The mean nearest-neighbour distance of NbWSi4 (I4_1/amd) was to be brought to 2.570 Å, within 0.003 Å, by choice of the thickness of a film with (001) faces. The runs used PET-MAD-S 1.6 in UPET. No runs were possible between or beyond the listed settings, which were 4, 8, 12 and 16 Å.

The first run, at 12 Å, gave 2.547 Å. The result fell short of the target, but a single run gave no direction. A second run at 16 Å gave 2.568 Å. This was close enough to 2.570 Å, and the search was closed after two runs.